We have 8 crystals that contain antimony and want the one with a minimum direct gap of 1.14 eV, allowing 0.03 eV. The minimum direct gap is calculated with MS2 in GPAW 26.7.0 for one candidate at a time. Before these calculations, all structures were relaxed with PBE.

We already know the mean atomic mass of all candidates. They are listed below.

```
candidate           mean atomic mass (u)
B4Sb2AsP (Pm)                         49
GaBSbAs (R3m)                         69
Al3InSbAs2P (Amm2)                    62
Al4Sb2AsP (Pm)                        57
Na2SbH2Cl (Pm)                        34
Ga4Sb2AsP (Pm)                        79
Ga3SbP2 (Imm2)                        65
B3SbP2 (Imm2)                         36
```

Among crystals that contain antimony, earlier results show the minimum direct gap mostly falling as the mean atomic mass rises: a higher mean atomic mass usually means a smaller minimum direct gap. This guides the search.

For GaBSbAs, our first candidate, the calculation gives 1.05 eV. The value is too low, so we choose Ga3SbP2, which has a lower mean atomic mass of 65 u. The calculation gives 0.86 eV. The result for Ga3SbP2 moved away from the target, against the rule of thumb. So the mean atomic mass is not all that counts. We continue the search. We need a higher result, which points to a lower mean atomic mass. B4Sb2AsP, with 49 u, gives 0.82 eV. The result for B4Sb2AsP is further off, although the rule of thumb said otherwise. This shows that the mean atomic mass does not tell the whole story. We go on. Since we are below the target, we move to a lower mean atomic mass and try Na2SbH2Cl, with a mean atomic mass of 34 u. This gives 1.12 eV. This lies within the tolerance of the target, so we have found our crystal.